Target: a density of 4.33 g/cm³ ± 0.01 g/cm³ for ScN (rock salt). Parameter varied: biaxial strain in the (001) plane. Method: SevenNet-l3i5, SevenNet. Only the settings -1, 0, +1 and +2 % are available for the calculations.

The first run is made at 0 % and gives 4.27 g/cm³. The current result is too low. It is known that stretching a crystal usually lowers its density, so the search moves to -1 %, where the value is 4.33 g/cm³. The result agrees with the target of 4.33 g/cm³ to within the tolerance, so the search is complete after two runs.